This exercise finds the pressure giving Fe2Co2Ni (C2/m) a lattice parameter c of 6.017 Å, within 0.007 Å. All runs are SevenNet-0 calculations in SevenNet. Only the settings 0, 2.5, 5 and 10 GPa are available for runs.

The search begins at 0 GPa, with a result of 6.127 Å. The value so far is too high. Since pressure usually shortens the lattice parameters, the next run uses 5 GPa. It gives 6.015 Å. The result lies within the tolerance, and the target of 6.017 Å is met after two runs.